## Matching a wanted mean nearest-neighbour distance within crystals that contain antimony

The question is which of 12 crystals that contain antimony has a mean nearest-neighbour distance of 2.5466 Å. A tolerance of 0.0200 Å is allowed. Each candidate is calculated one at a time with AM05 in SIESTA. The mean atomic mass is known for all candidates. The table gives it.

| candidate | structure | mean atomic mass (u) |
|---|---|---|
| CdSb2O6 | P-31m | 50.2 |
| CaCoNiSb2 | I-4m2 | 80.2 |
| Ga2SbP | Cm | 73.0 |
| TaNb2SbC2S2 | Pmn2_1 | 72.1 |
| NbSbCS | Imm2 | 64.7 |
| AlGa2InSb4 | P-4m2 | 96.0 |
| Al5Ga3Sb4As4 | Pm | 70.7 |
| AlGaIn2Sb4 | P-42m | 101.7 |
| AlIn2SbN2 | Imm2 | 67.7 |
| AlIn2SbP2 | Imm2 | 73.4 |
| Ba4BiSb | I4mm | 146.7 |
| Ga3SbAs2 | P3m1 | 80.1 |

Earlier results for crystals that contain antimony show a pattern. Those with a higher mean atomic mass mostly have a larger mean nearest-neighbour distance. This guides the choice.

1. The search begins with CaCoNiSb2. It gives 2.6514 Å.
2. The value is too high. We choose AlIn2SbP2, whose mean atomic mass is lower, at 73.4 u. It returns 2.5436 Å.

This crystal meets the target of 2.5466 Å. The search stops here.